Find the biaxial strain in the (100) plane for which the strain normal to the plane of AlGaIn2N4 (Cm) equals 0.3 %, within 0.1 %. The calculations use PET-OMat-S and run in UPET 0.3.1. Calculations are available only at -1, -0.5, +0.5 and +1 %.

At +0.5 %, the first calculation gives -0.3 %.

We have a value that is too low. It is known that a crystal that is stretched in a plane usually gets thinner across it. This points to -0.5 % as the next setting. That run gives 0.3 %. This value is close enough to the target of 0.3 %. The search stops here.